# Matching a set minimum direct gap within a group of films with (010) faces

The search looks among 12 films with (010) faces for one with a minimum direct gap of 0.909 eV, within 0.060 eV. Each candidate is calculated in turn with PBE in VASP.

The mean nearest-neighbour distance of every candidate is known from earlier calculations. It is listed in the following table.

```
candidate          crystal structure                   film  mean nearest-neighbour distance (Å)
ZrSiN2O(010)                      Cc                  8.6 Å                                1.723
Sb2Te2Se(010)                     Cm                  4.2 Å                                2.705
Pb3TeSe2(010)                   C2/m                 13.4 Å                                2.950
Li3Zn2SbO6(010)                 C2/m                 13.7 Å                                2.035
Al4SbAs3(010)                     Cm                 10.4 Å                                2.490
AlBN2(010)                        Cm                  5.3 Å                                1.533
Si4SO7(010)                        –  9 Å, S at the surface                                1.629
Al3Ga2Sb3As2(010)                 Cm                  4.3 Å                                2.521
Ga3As2P(010)                    Imm2                 18.0 Å                                2.416
Al2Ga4Sb4AsP(010)                  –  9 Å, P at the surface                                2.554
MgZn3O4(010)                      Cm                  8.2 Å                                1.944
MgZnO2(010)                   Pmc2_1                 17.0 Å                                1.957
```

Earlier results for films with (010) faces show that those with a larger mean nearest-neighbour distance mostly have a smaller minimum direct gap. This trend guided the choice of candidates.

The first calculation, for Pb3TeSe2(010), gives 0.762 eV.

This lies below the target. A smaller mean nearest-neighbour distance is needed. Al2Ga4Sb4AsP(010) has 2.554 Å and gives 0.657 eV.

The value for Al2Ga4Sb4AsP(010) moved away from the target, against expectation. The mean nearest-neighbour distance is therefore not the whole story. The search goes on. To raise the value, a candidate with a smaller mean nearest-neighbour distance is taken: Ga3As2P(010), at 2.416 Å. The result is 0.949 eV.

The crystal meets the condition. The search took three runs.